Which of 16 crystals that contain antimony has a band gap of 4.56 eV, within 0.10 eV? The band gap is calculated with HSE06@PBE in GPAW, one candidate at a time. The crystal structures were relaxed beforehand with PBE.

Already available for each candidate is its mean atomic mass, as follows.

| candidate | mean atomic mass (u) |
|---|---|
| LiSbO3 (R-3) | 35 |
| Al2In2SbAs2P (Pm) | 73 |
| Al5SbP4 (Imm2) | 38 |
| Al4In4SbAs7 (Pm) | 76 |
| BSbO3 (P2_1/m) | 36 |
| K4AgAuBiSb (Cm) | 99 |
| Al8Bi2SbAs5 (I-42m) | 71 |
| Cs3Sb (Fm-3m) | 130 |
| KMgSb (P4/nmm) | 62 |
| Na3BiSbCl9 (P3m1) | 51 |
| AlGa2SbP2 (I-4m2) | 58 |
| TaSbO5 (C2/m) | 55 |
| SrMg2Sb2 (P-3m1) | 76 |
| GaAlSb2 (P3m1) | 85 |
| Ca6SbPCl6 (P4/mmm) | 43 |
| Ca6BiSbN2 (Fm-3m) | 60 |

Earlier results for crystals that contain antimony link mean atomic mass and band gap: where the mean atomic mass is higher, the band gap is mostly smaller. This rule guides the search. The first candidate is Cs3Sb, and its band gap comes out as 1.19 eV. That is too low, so a crystal with a lower mean atomic mass comes next: KMgSb, with 62 u. It gives 1.86 eV. The result is too low. Next is LiSbO3, whose mean atomic mass is lower at 35 u, and it gives 4.51 eV. This crystal is the one that was looked for, so the search ends here.